For AlSn2 (I4/mmm), I searched for the strain along [110] under uniaxial stress that brings the Fermi velocity to 11.4 ×10⁵ m/s ± 0.1 ×10⁵ m/s. All runs used PBE in GPAW 26.7.0. Calculations can be carried out at -4.5, -3, -1.5 and 0 % and at no other setting.

I began with a run at 0 %, which gave 10.8 ×10⁵ m/s.
I started at the end of the available range and got a value that was too low. That leaves only the settings on one side, and I continued with -3 %, which gave 11.2 ×10⁵ m/s.
From a straight line through the last two runs I expected the target near -4.5 %. The run at -4.5 %, the nearest setting, gave 11.4 ×10⁵ m/s.
The result lies within the tolerance of the target, so no further runs are needed.